# Searching crystals that contain barium for a given formation energy

Among 12 crystals that contain barium, one with a formation energy of −2.954 eV/atom is sought, within 0.100 eV/atom. The formation energy comes from PBEsol runs in VASP, one candidate after the other.

The table lists the mean nearest-neighbour distance of each candidate, taken from earlier calculations.

\begin{tabular}{lr}
\hline
candidate & mean nearest-neighbour distance (Å) \\
\hline
Ba2ZrSnS6 (P4/mmm) & 2.6958 \\
Ba2CaWO6 (Fm-3m) & 2.1706 \\
BaZrNi2Sb2 (R3m) & 2.6247 \\
BaMg4Si3 (P4/mmm) & 2.7544 \\
BaHf2PbS6 (P4/mmm) & 2.6577 \\
BaCaNb2O6 (P4/mmm) & 2.1664 \\
KBaNa4 (P-6m2) & 3.7899 \\
BaCu2AsP (P4mm) & 2.4792 \\
BaZr2O5 (C2/m) & 2.0969 \\
BaSrZrHfO6 (P4/nmm) & 2.2281 \\
BaAl2Te4 (I422) & 2.7686 \\
Ba2LaAg5Te6 (C2/m) & 2.8774 \\
\hline
\end{tabular}

Among crystals that contain barium, a larger mean nearest-neighbour distance has mostly gone with a higher formation energy in earlier results. The choice follows this trend. First: BaCu2AsP. Result: −0.353 eV/atom. That is too high, so the next candidate has a smaller mean nearest-neighbour distance: BaZr2O5, at 2.0969 Å. It gives −3.371 eV/atom. Linear estimate: a mean nearest-neighbour distance of about 2.1497 Å. Nearest remaining candidate: BaCaNb2O6, at 2.1664 Å. Result: −2.921 eV/atom. The result lies within the tolerance, so this is the crystal being sought.